We're looking among 13 crystals of space group P1 that contain oxygen for one with a Young's modulus of 79.09 GPa, to within 6.00 GPa. We work through them one by one, using MACE-MPA-0 in MACE.

For each candidate, the volume per atom is already known from earlier calculations, as shown in the table.

| candidate | volume per atom (Å³) |
|---|---|
| ZrTi2Si3O12 | 16.75 |
| TaSbO5 | 14.23 |
| Li4GeSn3N4O4 | 12.99 |
| Ba4SiGe3O12 | 17.55 |
| BaSrCd2As4O14 | 14.99 |
| CdSiGeSnO7 | 12.89 |
| La8SeS7O4 | 22.98 |
| AlInSiGeO7 | 11.49 |
| SiGe3N4O2 | 13.71 |
| ZrSiGeSnO8 | 20.57 |
| In4AsPO10 | 13.55 |
| ZrTiV2O8 | 11.10 |
| La2B4BrClO8 | 14.29 |

So to pick the next candidate, we lean on what earlier results show for crystals of space group P1 that contain oxygen: those with a larger volume per atom mostly have a lower Young's modulus.

1. The first candidate is AlInSiGeO7, which gives 175.60 GPa.
2. Since the result is above the target, we pick Ba4SiGe3O12 with its larger volume per atom of 17.55 Å³. That gives 63.81 GPa.
3. The linear estimate from the last two results says volume per atom should be about 16.72 Å³. We take ZrTi2Si3O12, with 16.75 Å³, the closest left, and get 27.52 GPa.
4. So ZrTi2Si3O12 took us further from the target, even though volume per atom said otherwise. Volume per atom is only a rough guide, and the search continues. Since the result is below the target, we pick In4AsPO10 with its smaller volume per atom of 13.55 Å³. That gives 109.08 GPa.
5. A linear estimate from the last two runs points to a volume per atom of around 14.73 Å³. So next is BaSrCd2As4O14, at 14.99 Å³, and the result is 68.81 GPa.
6. A straight line through the last two results puts the target at a volume per atom of about 14.62 Å³. The closest remaining candidate is La2B4BrClO8, at 14.29 Å³, and it gives 79.34 GPa.

So this is the crystal we were looking for.